Using PBEsol in VASP, we search for the biaxial strain in the (0001) plane at which the volume per atom of MnFeBi2O6 (R3) equals 11.767 Å³, give or take 0.010 Å³. Since calculations could be done at -1, 0, +1 and +2 % only, the question must be answered among these values.

The first run, at 0 %, gives 11.682 Å³.

The value so far is too low. Since stretching a crystal usually gives it more volume, the next setting to try is +1 %, which gives 11.764 Å³. That is close enough to 11.767 Å³, and the search stops after two runs.